We calculate the elastic constant C11 of 14 crystals that contain aluminium one by one with r2SCAN in the unnamed code until one reaches 247.0 GPa within 7.0 GPa.

For each candidate, the formation energy is already known from earlier calculations:

| candidate | formation energy (eV/atom) |
|---|---|
| AlInO3 (R3c) | −2.5202 |
| Al2GaAs2P (P3m1) | −0.6056 |
| Al2Co (I4/mmm) | −0.3706 |
| TiAl2Pt (P3m1) | −0.4536 |
| Sc2AlInO6 (R3) | −3.1498 |
| TiAlAg2 (P4/mmm) | −0.0324 |
| Ti3Al2Mo3 (R32) | −0.2896 |
| TiNb2Al (P4/mmm) | −0.1360 |
| Al5CuWMo (P4/mmm) | −0.2370 |
| AlGa3P4 (P-4m2) | −0.5786 |
| Ca2AlRuO6 (Fm-3m) | −2.5595 |
| TiAlMo2 (P4/mmm) | −0.1279 |
| AlGaCu2O4 (P-3m1) | −1.8901 |
| ScAlGa2N4 (P-42m) | −1.1181 |

Among crystals that contain aluminium, a higher formation energy mostly goes with a lower elastic constant C11, according to earlier results. The search uses this to pick candidates.

First we calculate TiAl2Pt and obtain 200.9 GPa. Too low. We therefore turn to ScAlGa2N4, whose formation energy is lower at −1.1181 eV/atom, and obtain 250.5 GPa. This crystal meets the criterion, and the search closes.